# A target minimum direct gap among crystals of four elements

We searched 9 crystals of four elements for a minimum direct gap of 1.151 eV within 0.060 eV, calculating one candidate at a time with PBEsol in VASP. Each candidate's formation energy, from earlier calculations:

\begin{tabular}{lrr}
\hline
candidate & structure & formation energy (eV/atom) \\
\hline
AlGa3Ag4Se8 & C2 & -0.4513 \\
MgZr2PbO6 & R3m & -2.7158 \\
KYBr2Cl2 & R3m & -2.0589 \\
ZrTiSn2O6 & P4/mmm & -2.3489 \\
LiTiAlPd & F-43m & -0.5928 \\
ZrSiGe2O6 & Pmm2 & -2.1425 \\
BaSrTi2O6 & Pm & -3.2511 \\
BaTiPbO4 & I4mm & -2.5387 \\
Cd2Ge2N3Cl3 & R3 & -0.2540 \\
\hline
\end{tabular}

Following earlier results for crystals of four elements, in which a higher formation energy mostly came with a smaller minimum direct gap, the choice is made accordingly.

For BaTiPbO4, the first candidate, the result is 2.022 eV. Too high. Next is KYBr2Cl2, with the higher formation energy of -2.0589 eV/atom, giving 4.076 eV. The result for KYBr2Cl2 moved away from the target, against the rule of thumb, so the formation energy is not all that counts. The search continues. Since the value is too high, we pick Cd2Ge2N3Cl3 with its higher formation energy (-0.2540 eV/atom) and obtain 1.131 eV. The result is within tolerance, so this is the crystal sought, and the search ends after three runs.